We search among 9 crystals of space group P-4m2 that contain phosphorus for one whose lattice parameter a equals 4.0540 Å to within 0.0200 Å. Each candidate is calculated in turn, using LAK in VASP 6.6.1.

Below, the candidates are listed together with their mean atomic mass, which is already known.

| candidate | mean atomic mass (u) |
|---|---|
| GaInAsP | 72.6 |
| AlInP2 | 50.9 |
| Ga2AsP | 61.3 |
| ZnSnP2 | 61.5 |
| B2PN | 16.7 |
| Al2PN | 24.7 |
| In2PN | 68.7 |
| ZnSiP2 | 38.9 |
| Ga2PN | 46.1 |

Since earlier results for crystals of space group P-4m2 that contain phosphorus show that a higher mean atomic mass mostly goes with a larger lattice parameter a, the mean atomic mass of each candidate serves as a guide in choosing which one to try.

1. The first candidate is Al2PN, and its lattice parameter a comes out as 3.4908 Å.
2. Being below the target, the result points toward a higher mean atomic mass, so we calculate AlInP2 (50.9 u) and find 4.0449 Å.

Because this result meets the target of 4.0540 Å within the tolerance, this crystal is the one the search was after.